Target: a density of states near the Fermi level of 1.235 states/eV per atom, within 0.030 states/eV per atom, for one of 13 crystals that contain ruthenium. Calculations are done one at a time with PBE in CP2K 2026.2. Relaxation of the structures was done separately, with PBEsol, before the runs listed here.

Listed below is the mean atomic mass of every candidate, known in advance.

```
candidate    structure  mean atomic mass (u)
NiRuGe4           R-3m                 75.05
Al5Ni2IrRu        Pmm2                 60.62
RuPbSO3           Amm2                 64.72
SrRu2PbO6        Fm-3m                 59.30
Ba2TiRuO6       P4/mmm                 51.96
ZrRuBi           P-62m                133.76
La2ScRuO6        Fm-3m                 51.98
La2TiRuO6       P4/mmm                 52.28
AlCd2Ru             Pm                 88.22
RuB2              Pmmn                 40.90
Ru2O3             R-3c                 50.03
CuAgRu2           Pmmm                 93.39
Pd3Ru3Si2Ge        P-6                 83.47
```

Among crystals that contain ruthenium, a higher mean atomic mass mostly goes with a higher density of states near the Fermi level, according to earlier results. The choice follows this.

First candidate: Al5Ni2IrRu, with a density of states near the Fermi level of 0.808 states/eV per atom. The result lies below the target. The next candidate therefore has a higher mean atomic mass: CuAgRu2, at 93.39 u, which gives 1.252 states/eV per atom. Match found. The search ends with this crystal.